We are given 11 crystals that contain mercury and need one with a formation energy of -0.50 eV/atom, to within 0.03 eV/atom. Candidates are calculated one by one using LDA in the unnamed code.

For each candidate, the mean nearest-neighbour distance from earlier calculations is listed here.

| candidate | mean nearest-neighbour distance (Å) |
|---|---|
| Hg2AsI (R3m) | 2.64 |
| ZnHg (P4/mmm) | 2.76 |
| MgZn3Hg2Se6 (P31m) | 2.46 |
| Hg8Te2Se3S3 (P3m1) | 2.58 |
| Al3Hg (P-6m2) | 2.81 |
| Mg3Hg5Te6Se2 (R3m) | 2.72 |
| MgCd2Hg2Te3S2 (Cm) | 2.60 |
| Mg2ZnCd2HgTe6 (C2) | 2.70 |
| ZnHgPd6 (P-6m2) | 2.71 |
| Mg2HgSeS2 (Cm) | 2.45 |
| HgTe (zinc blende) | 2.79 |

To guide the choice, we use a trend from earlier results for crystals that contain mercury: those with a larger mean nearest-neighbour distance mostly have a higher formation energy.

To start, we take ZnHgPd6, which gives -0.21 eV/atom. Too high, then. Next is MgCd2Hg2Te3S2, whose mean nearest-neighbour distance of 2.60 Å is smaller, and it yields -0.48 eV/atom. This is the crystal we were looking for, so the search ends.